Screening crystals of space group C2/m by Debye temperature

The question is which of these 15 crystals of space group C2/m has a Debye temperature of 436.39 K, within 20.00 K. The Debye temperature is calculated with SevenNet-l3i5 in SevenNet 0.13.0, one candidate at a time.

The mean nearest-neighbour distance of each candidate is already known from earlier calculations:

```
candidate   mean nearest-neighbour distance (Å)
ZnAl4SnO8                                1.9070
Ca4TeCI2                                 2.7940
LuY5Ta2O14                               2.1032
HfMoN2                                   2.1973
Hf5S2N5                                  2.2394
Mg4Zn2CdO7                               2.0966
NiPt2Ir2                                 2.6283
NiCuAg2Sn4                               2.6519
Sc3AlN4                                  2.1697
Ti2TaVC4                                 2.1393
Sc2Al2InN5                               2.1002
Zn2Cd5O7                                 2.2281
Ta2Nb3P5                                 2.4950
NbWSi2Ge2                                2.6681
Sc5Al2N7                                 2.1159
```

For crystals of space group C2/m, earlier results link a larger mean nearest-neighbour distance to a lower Debye temperature in most cases. This is used to pick the next candidate.

The first candidate is Zn2Cd5O7, with a Debye temperature of 340.02 K. To bring the value up, the next candidate has a smaller mean nearest-neighbour distance: LuY5Ta2O14 (2.1032 Å). The result is 450.03 K. This is close enough to 436.39 K, and the search ends here after two runs.